In this exercise we search among 10 crystals of space group R-3m for one whose band gap is 2.336 eV within 0.100 eV. Each candidate is calculated in turn with PBEsol+U in VASP 6.6.1. We start from structures that had already been relaxed with PBEsol. The mean atomic mass is already known for every candidate and is listed in the table below.

```
candidate   mean atomic mass (u)
LiCoO2                      24.5
Al3NO3                      20.4
Sc3Zn2AlO8                  30.0
NaCrSe2                     58.2
Ti2CO                       30.9
MnTl4SnF12                  67.7
Zn2AlIn3O8                  45.0
Sc3NO3                      28.1
Gd2C                       108.8
Ti3NO3                      29.4
```

Earlier results for crystals of space group R-3m show that mean atomic mass and band gap mostly move in opposite directions, so that a higher mean atomic mass tends to go with a smaller value of band gap. We use this to guide the choice among the candidates. Beginning with Ti2CO, we find 0.000 eV. That falls short, so we pick a candidate with a lower mean atomic mass, namely LiCoO2 (24.5 u), which yields 2.403 eV. The result meets the condition, so this is the crystal sought, found after two runs.